# Finding the pressure that gives HfTiO4 (I-4m2) the wanted mean nearest-neighbour distance

We seek the pressure at which HfTiO4 (I-4m2) attains a mean nearest-neighbour distance of 1.9262 Å to within 0.0020 Å, determining it through PET-OMAD-S+D3(BJ) calculations in UPET. Because runs can be performed only at 0, 5, 10 and 15 GPa, the discussion that follows is confined to these settings.

A calculation at 0 GPa provides the starting value of 1.9699 Å.

The result so far was too high, and since pressure usually brings the atoms closer together, the next run used 5 GPa, which gave 1.9543 Å.

The last two results, joined by a straight line, point to a setting of about 14.0 GPa. The nearest one, 15 GPa, gives 1.9275 Å.

This value is within the tolerance of the target, so no further runs were needed, and the search was complete after three runs.

The runs described above are collected in the following table in the order in which they were carried out.

| pressure (GPa) | mean nearest-neighbour distance (Å) |
|---|---|
| 0 | 1.9699 |
| 5 | 1.9543 |
| 15 | 1.9275 |